Finding the share of Hf replaced by Zr that gives HfNbN2 (P-6m2) a target lattice parameter a

Calculations with r2SCAN in VASP are used to find the share of Hf replaced by Zr at which HfNbN2 (P-6m2) has a lattice parameter a of 3.0507 Å, within 0.0010 Å. The set of permitted settings is limited to 0, 25, 50, 75 and 100 %.

The search starts at 100 %, where the result is 3.0622 Å. With the first run at an end of the range and its value too high, only one direction is left to explore. The workflow continues with 50 %: 3.0505 Å. That lies within the tolerance, which ends the search. Exactly 3.0507 Å would follow at about 50.9 %, by interpolation between the runs.